You want to know what biaxial strain in its plane brings the mean nearest-neighbour distance of MoTe2 (single layer) to 2.737 Å, give or take 0.001 Å. I find out with MACE-MPA-0 in MACE 0.3.16. I can run the calculations at -1, -0.5, 0, +0.5 and +1 % and at no other settings.

The first result, at +1 %, is 2.745 Å.

So far the value comes out too high. I choose 0 % next because stretching a crystal usually moves its atoms apart, and it gives 2.738 Å.

It falls within the tolerance, which ends the search after two runs.